It is to be found which of 16 crystals that contain oxygen reaches a Young's modulus of 287.6 GPa to within 10.0 GPa. For this, PBEsol calculations in VASP 6.6.1 are run on one candidate at a time. Values of formation energy from earlier calculations are given below for each candidate.

| candidate | structure | formation energy (eV/atom) |
|---|---|---|
| Cs2O | R-3m | −1.09 |
| Ba2MnCrO6 | P4/mmm | −2.32 |
| LiHgAs3O6 | R3 | −1.16 |
| In2O3 | R-3c | −1.66 |
| CaZn5O6 | R3 | −1.72 |
| LaScAl2O6 | Fm-3m | −3.20 |
| CdCO3 | R-3c | −1.42 |
| Hf2SiGeO8 | I-4 | −3.00 |
| KLaTi2O6 | Fm-3m | −3.13 |
| Mg4SiSnO8 | P3m1 | −2.51 |
| CsNO3 | R3m | −1.14 |
| Sr2TiO4 | I4/mmm | −3.18 |
| KScO2 | R-3m | −2.86 |
| CaCdSi2O6 | C2/c | −2.64 |
| NbVBi2O8 | I-4m2 | −2.08 |
| YAgO2 | R-3m | −2.35 |

The selection is guided by a trend seen in earlier results for crystals that contain oxygen: where the formation energy is higher, the Young's modulus is mostly lower.

A first calculation was made for Ba2MnCrO6, giving 274.9 GPa. To bring the result up, a candidate with a lower formation energy is needed. The next calculation is for YAgO2, with a formation energy of −2.35 eV/atom, and gives 85.3 GPa. The result for YAgO2 moved away from the target, against the rule of thumb, so the formation energy is evidently not all that counts. The search was continued. Since the result was too low, LaScAl2O6 was chosen next for its lower formation energy of −3.20 eV/atom. A value of 345.6 GPa was obtained. The linear estimate based on the last two results is a formation energy of about −3.01 eV/atom. Since Hf2SiGeO8, with −3.00 eV/atom, comes nearest among the remaining candidates, it was chosen, and 272.8 GPa was found. From a straight line through the last two points, the target is expected at a formation energy of about −3.04 eV/atom. The run was made for KLaTi2O6, whose formation energy of −3.13 eV/atom is closest, giving 284.2 GPa. The target of 287.6 GPa is met by this crystal, so the search is ended here.